Our task is to find the share of Ge replaced by Si at which SrEuGe4 (I-4m2) has a volume per atom of 21.54 Å³, within 0.10 Å³. We shall do this by running PBEsol calculations in VASP. Only the following settings are available for the runs: 0, 25, 50, 75 and 100 %.

Starting at 0 %, we obtain 23.69 Å³.

Our first run sat at one end of the range of settings, and the value it gave was too high. The only way forward is towards the other end, so we try 25 % next and obtain 22.91 Å³.

A linear estimate from the last two runs points to about 69 %. The nearest setting we can use is 75 %, and it gives 21.52 Å³.

This is within the tolerance, so we can stop. At 75 % we have 21.52 Å³, after three runs in total.

The table below lists every run described above, in the order in which they were carried out.

\begin{tabular}{lr}
\hline
share replaced (\%) & volume per atom (Å³) \\
\hline
0 & 23.69 \\
25 & 22.91 \\
75 & 21.52 \\
\hline
\end{tabular}